What pressure brings the minimum optical phonon frequency of Al2Ru (I4/mmm) to 294.27 cm⁻¹? We accept anything within 3.00 cm⁻¹ and find it with PBEsol calculations in ABINIT 10.8.3. The settings we can run are 0, 5, 10, 15 and 20 GPa, and those are the only ones available to us.

Starting at 0 GPa, we get 253.67 cm⁻¹.

Starting at the edge of the available settings gave a value below what we want. Nothing lies past that edge, so the search can only continue inward, with 5 GPa. That run gives 267.94 cm⁻¹.

A straight line through the last two runs reaches the target at about 14.2 GPa. The nearest setting we can use is 15 GPa, and it gives 294.48 cm⁻¹.

That is within the tolerance, and the search stops after three runs.